# Finding the biaxial strain in the (0001) plane that gives Pb5Te2Se3 (R-3m) a target volume per atom

The goal is the biaxial strain in the (0001) plane that brings the volume per atom of Pb5Te2Se3 (R-3m) to 32.5 Å³, within 0.1 Å³. We calculate with rev-vdW-DF2 in CP2K 2026.2. The data set contains runs at -2.4, -1.6, -0.8 and 0 % only.

A first run at 0 % returns 32.7 Å³.

The value so far is too high. Since stretching a crystal usually gives it more volume, the search moves to -0.8 %, which gives 32.5 Å³. This lies within the tolerance, so the search stops.